Calculations with PET-OMat-S in UPET 0.3.1 are used to find the biaxial strain in the (001) plane at which the density of YHg (CsCl type) comes to 9.210 g/cm³, to within 0.020 g/cm³. Calculations are available only at -2, -1, 0, +1 and +2 %.

The first run, at 0 %, gives 9.299 g/cm³. Stretching a crystal usually lowers its density, as is known. As the value so far is too high, the search continues with +2 %, which produces 9.131 g/cm³.

A straight line through the two most recent results suggests the target near +1.1 %. The closest available setting is at +1 %, and there the value is 9.215 g/cm³. With this result inside the tolerance, the search is complete after three runs.